Target for WSiO5 (I4mm): a mean nearest-neighbour distance of 1.6972 Å, within 0.0010 Å. I vary the pressure and calculate each setting with PET-OMAD-S in UPET. Runs are possible at 0, 1.5, 3 and 6 GPa only, so I have to work with those points.

The first setting I try is 0 GPa. Result: 1.7188 Å. The last result is too high, and pressure usually brings the atoms closer together. I therefore chose 1.5 GPa as the next setting. Result: 1.7130 Å. Taking the last two points as a straight line puts the target at roughly 5.6 GPa, so I go to 6 GPa, the nearest setting. It gives 1.6970 Å. The result matches the target of 1.6972 Å closely enough, so I end the search.